Looking among crystals that contain tantalum for a given effective electron mass

The question is which of 12 crystals that contain tantalum has an effective electron mass of 0.462 mₑ, within 0.050 mₑ. We calculate the effective electron mass one candidate at a time, with PBEsol in Quantum ESPRESSO. For each candidate the band gap is known from earlier calculations, and the values are as follows.

```
candidate	structure	band gap (eV)
K2TaNbO6	Fm-3m	1.81
ScTaO4	P-1	3.41
RbTaN2	R-3m	0.92
Ba2TaSbO6	R-3	1.75
TaNbO5	Cmcm	1.30
LiTaO2	P6_3/mmc	1.91
TaRuBi	half-Heusler	0.53
LaTaO4	P-4m2	1.98
LiTaSiO5	C2/c	3.83
Ta2Sn2Pb4O13	Imm2	1.41
Sr2TaBiO6	Pmm2	1.75
Cs2TaNbO6	Fm-3m	1.55
```

We are guided by earlier results for crystals that contain tantalum, in which those with a larger band gap mostly show a larger effective electron mass. We start with LaTaO4, which gives 0.815 mₑ. Since the value is too high, we pick a candidate with a smaller band gap. That is Ta2Sn2Pb4O13, at 1.41 eV, which yields 0.331 mₑ. A straight line through the last two results puts the target at a band gap of about 1.56 eV. Of the remaining candidates, Cs2TaNbO6 comes nearest (1.55 eV), and it gives 0.397 mₑ. We are below the target, so we move to a larger band gap and take Ba2TaSbO6 (1.75 eV). The result is 0.459 mₑ. So this is the crystal in question, and no further candidates need to be checked.